The task is to find the strain along [111] under uniaxial stress giving FeNi3 (Cu3Au type) a volume per atom of 10.678 Å³, to within 0.006 Å³. Runs are done with PBEsol in Quantum ESPRESSO. Runs are possible only at 0, +0.5, +1 and +1.5 %.

The first result, at 0 %, is 10.604 Å³.

The value so far is too low. Since stretching a crystal usually gives it more volume, the next run used +0.5 %, which gave 10.633 Å³.

The last two runs, joined by a straight line, point to about +1.28 %. The nearest setting available is +1.5 %, which gives 10.694 Å³.

With the target between +0.5 % and +1.5 %, the next run is at +1 %, which gives 10.664 Å³.

The search ends without a match. Between the neighbouring settings +1 % and +1.5 % the result crosses 10.678 Å³, but neither falls within tolerance. +1 % comes closest, with 10.664 Å³, and a straight line between the two gives about +1.23 %.

All runs described above, in the order made:

| strain (%) | volume per atom (Å³) |
|---|---|
| 0 | 10.604 |
| 0.5 | 10.633 |
| 1.5 | 10.694 |
| 1 | 10.664 |